We go through 11 crystals that contain gallium one at a time, computing the band gap with PBE+D3 in VASP, until one lands within 0.1 eV of 2.9 eV. The structures come from an earlier relaxation with PBEsol, a different method from the one used here.

For guidance we list the known mean atomic mass of each candidate:

```json
[
  {"candidate": "GaInBiSb", "structure": "R3m", "mean atomic mass (u)": 128.8},
  {"candidate": "GaInSbAs", "structure": "P3m1", "mean atomic mass (u)": 95.3},
  {"candidate": "Ga2In2AsP3", "structure": "Cm", "mean atomic mass (u)": 67.1},
  {"candidate": "La2AlGaO6", "structure": "R-3", "mean atomic mass (u)": 47.1},
  {"candidate": "GaP", "structure": "zinc blende", "mean atomic mass (u)": 50.3},
  {"candidate": "AlGaInN3", "structure": "P2_1", "mean atomic mass (u)": 42.3},
  {"candidate": "Ga2In2BiP3", "structure": "Cm", "mean atomic mass (u)": 83.9},
  {"candidate": "Al2GaInO6", "structure": "Cm", "mean atomic mass (u)": 33.5},
  {"candidate": "Ga2In2SbP3", "structure": "Cm", "mean atomic mass (u)": 73.0},
  {"candidate": "Al3Ga2As5", "structure": "C2", "mean atomic mass (u)": 59.5},
  {"candidate": "Ga3BAs4", "structure": "R3m", "mean atomic mass (u)": 65.0}
]
```

The choice follows a trend from earlier results: in crystals that contain gallium, the mean atomic mass and band gap mostly move in opposite directions, so a higher mean atomic mass points to a smaller band gap.

1. Starting candidate GaInBiSb. Result: 0.0 eV.
2. That is too low, so we move to a crystal with a lower mean atomic mass: Ga2In2SbP3, at 73.0 u. It gives 0.0 eV.
3. The result lies below the target. Next is Al2GaInO6, whose mean atomic mass is lower (33.5 u), and it yields 2.9 eV.

This crystal fits 2.9 eV, so the search closes after three runs.